# Tuning the volume per atom of ReO3 (P6_322) by biaxial strain in the (0001) plane

This search finds the biaxial strain in the (0001) plane that brings the volume per atom of ReO3 (P6_322) to 11.47 Å³, with a tolerance of 0.04 Å³. All runs were done with MACE-MPA-0 in MACE 0.3.16. For this question, the choice is limited to -3, -1.5, 0 and +1.5 %, since those are the only settings at which runs are possible.

The first run, at 0 %, gives 11.97 Å³. At this point the result is too high. It is known that stretching a crystal usually gives it more volume. Following that, the next run uses -1.5 %, and the value there is 11.71 Å³. Fitting a straight line to the last two runs gives about -2.9 %. The nearest available setting, -3 %, yields 11.47 Å³. This falls inside the tolerance, so no further runs are needed. In total the search took three runs.